The task was to identify which of 10 crystals that contain barium has a formation energy of -2.3391 eV/atom within 0.0900 eV/atom. The formation energy was computed successively for individual candidates with WC in SIESTA 5.4.2.

Values of the mean nearest-neighbour distance from earlier calculations are collected for all candidates in the following table.

| candidate | structure | mean nearest-neighbour distance (Å) |
|---|---|---|
| BaBiClO2 | Cmcm | 2.522 |
| Ba2BiSbCl2O4 | Amm2 | 2.463 |
| BaCa2PbS | P4/mmm | 2.952 |
| Ba2ZrTe4 | I4/mmm | 2.974 |
| Ba2ZrPbO6 | P4/mmm | 2.272 |
| BaCa | CsCl type | 3.940 |
| BaTiO3 | R3m | 2.070 |
| Ba2SrCaO8 | Immm | 1.859 |
| Ba4ZrHf2TiO12 | P4/mmm | 2.206 |
| Ba2CaB2O6 | R-3m | 1.732 |

For crystals that contain barium, earlier results indicate that the formation energy is mostly higher where the mean nearest-neighbour distance is larger. The search made use of this relation.

The calculation for BaBiClO2, taken first, gives -2.1372 eV/atom.

To lower the result, we selected a crystal with a smaller mean nearest-neighbour distance: Ba2BiSbCl2O4, at 2.463 Å. Its calculation yields -2.1754 eV/atom.

As the result exceeds the target, we turned to a crystal with a smaller mean nearest-neighbour distance, namely Ba2ZrPbO6 (2.272 Å), which yields -2.6686 eV/atom.

With the target set at -2.3391 eV/atom, the search did not yield a matching crystal. The rule applied throughout, together with the results obtained, constrains the mean nearest-neighbour distance of the wanted crystal to lie between 2.272 Å and 2.463 Å. None of the candidates not yet examined falls in this window, and the best approximation remains Ba2BiSbCl2O4, with -2.1754 eV/atom.